This entry identifies which of 14 crystals that contain carbon has an energy of the first bright exciton of 11.979 eV, within 0.100 eV. It calculates the energy of the first bright exciton for one candidate at a time with G0W0+BSE in VASP 6.6.1. The crystal structures come from an earlier relaxation with a different method, HSE06+D3. Earlier calculations give the refractive index at 589 nm with excitons of each candidate, as the following table lists.

```
candidate  structure  refractive index at 589 nm, with excitons
AuCN             R3m                                        2.0
SeCO             R3m                                        1.6
H4CN2O       P-42_1m                                        1.6
CF4             C2/c                                        1.3
FeC5O5          C2/c                                        1.7
RuC3Br2O3       C2/m                                        1.8
CS2           rutile                                        1.8
H4CSN2        Pmc2_1                                        1.8
TeH4CN2         Pnma                                        1.9
TeCO             R3m                                        1.7
CuCN             R3m                                        2.1
H4CN2O          Pnma                                        1.6
AgCN             R3m                                        1.8
H4SeCN2       Pmc2_1                                        1.8
```

For crystals that contain carbon, earlier results link a higher refractive index at 589 nm with excitons to a lower energy of the first bright exciton in most cases. The choice of the next candidate follows this trend. A calculation for AuCN, the first candidate, gives an energy of the first bright exciton of 4.848 eV. Since the value lies below the target, the search picks CF4, whose refractive index at 589 nm with excitons of 1.3 is lower. It gives 12.024 eV. This crystal is the one the search looks for, so the search stops here.